# Identifying a crystal with a chosen volume per atom among crystals of space group Imm2 that contain selenium

The volume per atom is to be calculated, candidate by candidate, for 9 crystals of space group Imm2 that contain selenium until one matches 22.251 Å³ within 0.300 Å³. All runs use r2SCAN in VASP 6.6.1. The mean atomic mass of each candidate is already known and listed below.

```
candidate	mean atomic mass (u)
CdHg2TeSeS	125.37
Hg3TeSeS	140.07
Sc8Te3Se5	71.08
Cd5Te2Se2S	100.73
SrSn2PbSe6	100.61
Hg5Te2Se2S	144.82
Zn5Te2Se2S	77.21
Zn2HgSe2S	86.89
In4Cu4SeS7	63.55
```

Among crystals of space group Imm2 that contain selenium, previous calculations indicate that those with a higher mean atomic mass tend to have a larger volume per atom. The search uses this trend.

First, Zn5Te2Se2S is calculated, yielding 24.281 Å³.

The value is too high. Next comes In4Cu4SeS7, with a lower mean atomic mass of 63.55 u, giving 21.608 Å³.

A straight line through the last two results puts the target at a mean atomic mass of about 66.84 u. Of the remaining candidates, Sc8Te3Se5 comes nearest (71.08 u) and gives 22.422 Å³.

This is the crystal sought, and the search ends after three runs.